Calculations with PBEsol in the unnamed code are used to find the biaxial strain in the (001) plane at which Th2BrN2Cl (P2_1/m) has an in-plane stress of 3.764 GPa, to within 0.400 GPa. At settings other than -3, -1.5, +1.5 and +3 %, no runs could be done.

We start at -3 %, which gives -5.051 GPa.

Up to this point the value was too low. It is known that more stretching needs more tensile stress, so the search moved to -1.5 % and obtained -2.332 GPa.

From a straight line through the last two runs, the target should be reached near +1.9 %. The run at +1.5 %, the nearest available setting, gives 2.069 GPa.

A linear estimate based on the last two runs points to about +2.7 %. We therefore run at +3 %, the closest available setting, and obtain 3.798 GPa.

The difference from the target is within the tolerance, and the search was complete after four runs.

All of these runs are collected in the following table in the order they were carried out.

\begin{tabular}{lr}
\hline
strain (\%) & in-plane stress (GPa) \\
\hline
-3 & -5.051 \\
-1.5 & -2.332 \\
1.5 & 2.069 \\
3 & 3.798 \\
\hline
\end{tabular}